Using VASP at the r2SCAN level, we search for the pressure at which the lattice parameter c of PbBi5 (P-62m) equals 5.62 Å within 0.01 Å. Calculations could be carried out only at 0, 1.5, 3, 4.5 and 6 GPa.

The search starts at 4.5 GPa and returns 5.53 Å. The current value is too low. As pressure usually shortens the lattice parameters, the appropriate next setting is 1.5 GPa, for which the calculation returned 5.61 Å. This falls within the tolerance, and the search is accordingly concluded.